## Which biaxial strain in the (0001) plane brings the density of VWSe2S2 (P3m1) to a set value

The question is which biaxial strain in the (0001) plane gives VWSe2S2 (P3m1) a density of 6.825 g/cm³, to within 0.020 g/cm³, and it is answered by PBE+D3(BJ) calculations in VASP. Here the available settings are -2, -1, 0, +1 and +2 %, and results exist for no others.

We begin at 0 % and obtain 6.931 g/cm³. As the value we have is too high, we use the fact that stretching a crystal usually lowers its density to decide where to go next. This points to +1 %, for which the calculation gives 6.824 g/cm³. This is within the tolerance, so the search ends here after two runs. By interpolation between the runs, the exact target of 6.825 g/cm³ corresponds to about +0.99 %.